Which crystal has an elastic constant C11 of 130.0 GPa, within 5.0 GPa? There are 12 crystals with the Heusler structure that contain lead to choose from. We calculate the elastic constant C11 for one at a time, with PET-OMat-S in UPET. The table lists the mean nearest-neighbour distance for each candidate. These values come from earlier calculations.

```
candidate  mean nearest-neighbour distance (Å)
VCo2Pb                                    2.66
Ac2ZnPb                                   3.52
CoAg2Pb                                   2.92
Li2LaPb                                   3.09
CdCu2Pb                                   2.89
Li2InPb                                   3.01
Li2CdPb                                   2.97
LiSnPb2                                   3.30
FeRu2Pb                                   2.74
VNi2Pb                                    2.66
VPd2Pb                                    2.84
Ni2RuPb                                   2.66
```

To choose, we look at earlier results for crystals with the Heusler structure that contain lead. There, a lower elastic constant C11 mostly goes with a larger mean nearest-neighbour distance.

The first candidate is LiSnPb2. Its elastic constant C11 comes out as 37.8 GPa. Too low. We move to a smaller mean nearest-neighbour distance and choose CoAg2Pb (2.92 Å). This gives 63.8 GPa. The result lies below the target. So we turn to VNi2Pb, which has a smaller mean nearest-neighbour distance of 2.66 Å. Its value is 127.2 GPa. So this is the crystal we wanted. The search took three runs.